### Tuning Se2C (Pa-3) to a set effective hole mass through the pressure

Question: at which pressure does the effective hole mass of Se2C (Pa-3) reach 0.808 mₑ, within 0.010 mₑ? Calculations with rVV10 in the unnamed code answer it. Runs are available only at 0, 0.5, 1, 1.5 and 2 GPa.

Starting at 0 GPa gives 1.056 mₑ. Since the first value was too high and came from an end setting, the search can only move one way. It moves to 0.5 GPa, which gives 0.965 mₑ. The last two runs, joined by a straight line, point to about 1.36 GPa. The closest available setting is 1.5 GPa, which gives 0.845 mₑ. A straight line through the two latest runs meets the target at about 1.81 GPa. At 2 GPa, the nearest setting, the run gives 0.801 mₑ. That is close enough to 0.808 mₑ. Search done after four runs.